# A search of crystals that contain carbon for a specified minimum direct gap

We screen 15 crystals that contain carbon for a minimum direct gap of 2.801 eV, allowing 0.100 eV, with sequential PW91 calculations in VASP. Before computing these values, we optimize the structures with PBE.

The candidates and their known mean atomic mass are as follows.

```
candidate  structure  mean atomic mass (u)
Ti2Si3C5        P3m1                  24.0
SiC             P3m1                  20.0
HfSiC2           R3m                  57.6
Cu4SiCO6          C2                  32.5
Zr2Si3C5        P3m1                  32.7
Ga2CS            R3m                  45.9
TiSi2CO8          C2                  20.3
Si4SnC5          R3m                  29.1
TiC           P6_3mc                  29.9
TiSiC2          P3m1                  25.0
Hf2Si3C5        P3m1                  50.1
SiC2            P3m1                  17.4
SnC           P6_3mc                  65.4
Si2GeCO8          C2                  22.4
Si2SnCO8          C2                  26.2
```

The choice of candidates follows a trend seen in earlier results for crystals that contain carbon. In these, a higher mean atomic mass usually comes with a smaller minimum direct gap.

HfSiC2 comes first, with a calculated minimum direct gap of 1.258 eV. Since the result is too low, the next candidate has a lower mean atomic mass. Zr2Si3C5 (32.7 u) gives 0.901 eV. Contrary to the rule of thumb, Zr2Si3C5 takes the value further from the target. The mean atomic mass evidently does not decide the outcome alone, and the search goes on. To bring the value up, we move to SiC2, which has a lower mean atomic mass (17.4 u). Its result is 2.854 eV. This makes it the crystal sought, and the search stops here.